We seek the biaxial strain in the (0001) plane at which Ge3N4 (P31c) has a birefringence of 0.0246, within 0.0030. The calculations use r2SCAN in the unnamed plane-wave code. Only the following settings can be computed: -2.4, -1.6, -0.8 and 0 %.

A run at 0 % comes first. It returns -0.0105. An extreme setting was tried first. The value there is too low. Only one direction is left open. Setting −1.6 % is run next. It yields 0.0239. This is within the tolerance. The search ends.